The question is at which pressure the density of CuBSe2 (I-42d) reaches 6.08 g/cm³, within 0.03 g/cm³. We answer it with SCAN calculations in GPAW 26.7.0. Runs exist for 0, 3, 6 and 12 GPa. Those are the only settings we can pick from.

Our first setting is 0 GPa, and it gives 5.76 g/cm³. The value so far is too low. We know that pressure raises the density, so the next setting should lie on the side that corrects this. That points to 3 GPa, which gives 5.93 g/cm³. A linear estimate from the last two points puts the target near 5.6 GPa. So we go to 6 GPa, the closest available setting, and get 6.08 g/cm³. This result is within the tolerance, which ends the search.